At which pressure does the density of Zr3C2 (P6_3/mmc) reach 6.571 g/cm³, within 0.020 g/cm³? Calculations with PBEsol in VASP are used to find out. Runs can be done only at 0, 2, 4 and 8 GPa, and at no other settings.

The first run, at 0 GPa, gives 6.392 g/cm³.

So far the result is too low, and pressure raises the density. That points to 2 GPa, and the run there gives 6.486 g/cm³.

By a linear estimate from the last two points, the target sits at about 3.8 GPa. The run at 4 GPa, the closest available, gives 6.577 g/cm³.

That is within tolerance of the target, so the search stops here after three runs.

For reference, the runs described so far are collected below in the order in which they were made.

| pressure (GPa) | density (g/cm³) |
|---|---|
| 0 | 6.392 |
| 2 | 6.486 |
| 4 | 6.577 |